Here the question is which of 10 films with (11-20) faces reaches an ionisation energy of 6.08 eV, within 0.05 eV. The candidates are calculated with LAK in VASP 6.6.1, one at a time. Before these calculations, the structures had been relaxed with another method, PBEsol. We begin with what is already known. Earlier calculations provide the band gap for every candidate, and these values are collected here.

```
candidate         crystal structure             film  band gap (eV)
GaAlN2(11-20)                  P3m1            9.4 Å           2.90
Si(11-20)                  P6_3/mmc  7.6 Å, H-capped           2.23
HgCdTe2(11-20)                  R3m            4.6 Å           1.82
ZrSiC2(11-20)                   R3m            9.9 Å           1.02
AlIn4P5(11-20)                  R3m            8.2 Å           1.89
InAgGe2O6(11-20)                R-3           10.4 Å           1.73
Mg3P2(11-20)                  P-3m1            6.2 Å           1.31
LiInTe2(11-20)                 P3m1            9.0 Å           1.66
Mg2ZnCdS4(11-20)               R-3m            7.4 Å           1.67
ScCuS2(11-20)                  P3m1            9.3 Å           1.38
```

In earlier results for films with (11-20) faces, the band gap and the ionisation energy have mostly risen together, so that a larger band gap usually means a higher ionisation energy. We follow this pattern when choosing the next candidate.

1. We begin with ZrSiC2(11-20). Its ionisation energy comes out as 3.77 eV.
2. That is too low, so the next candidate should have a larger band gap: Si(11-20), at 2.23 eV. It gives 5.20 eV.
3. Below the target: a larger band gap is needed, and GaAlN2(11-20), at 2.90 eV, gives 6.08 eV.

That is close enough to 6.08 eV, and the search ends with this crystal.